The search covers 11 crystals that contain aluminium, looking for one with a formation energy of -0.859 eV/atom, within 0.030 eV/atom. Each candidate is calculated separately with LDA in VASP 6.6.1.

We already have the mean atomic mass of each crystal, as listed here.

```json
[
  {"candidate": "Al3CoAu", "structure": "P3m1", "mean atomic mass (u)": 67},
  {"candidate": "Al2BiAs", "structure": "P3m1", "mean atomic mass (u)": 84},
  {"candidate": "Al2PN", "structure": "P3m1", "mean atomic mass (u)": 25},
  {"candidate": "Al2Ga2In4Sb5As3", "structure": "Pm", "mean atomic mass (u)": 93},
  {"candidate": "AlGaAg2O4", "structure": "R-3m", "mean atomic mass (u)": 47},
  {"candidate": "Al2Ni", "structure": "P-3m1", "mean atomic mass (u)": 38},
  {"candidate": "Al4SbAs2P", "structure": "R3m", "mean atomic mass (u)": 51},
  {"candidate": "TiTa2Al9", "structure": "C2/m", "mean atomic mass (u)": 54},
  {"candidate": "Al3In2As5", "structure": "R3m", "mean atomic mass (u)": 69},
  {"candidate": "Al3Ru2", "structure": "I4/mmm", "mean atomic mass (u)": 57},
  {"candidate": "AlGa3P2N2", "structure": "Cmm2", "mean atomic mass (u)": 41}
]
```

Among crystals that contain aluminium, a higher mean atomic mass has mostly gone with a higher formation energy in earlier results, and the search uses this to pick candidates. We begin with AlGa3P2N2. Its formation energy comes out as -0.496 eV/atom. The value is above the target, so the next choice is Al2PN, with a lower mean atomic mass of 25 u, and it gives -0.840 eV/atom. That matches the target of -0.859 eV/atom within the tolerance, so the search ends with this crystal.